## Search over shear strain between [110] and [001] for the mean nearest-neighbour distance of Al8Co3Ni4Rh (P4/mmm)

This search looks for the shear strain between [110] and [001] at which the mean nearest-neighbour distance of Al8Co3Ni4Rh (P4/mmm) comes to 2.477 Å, to within 0.001 Å. PET-OMat-S calculations, run in UPET. The available settings are 0, +0.75, +1.5 and +2.25 %, and no others can be run.

First run at 0 % gives 2.495 Å. Too high on the first run, which already used an extreme setting. The search can only continue on the opposite side. +1.5 % gives 2.477 Å. This is within tolerance of the target, so the search ends.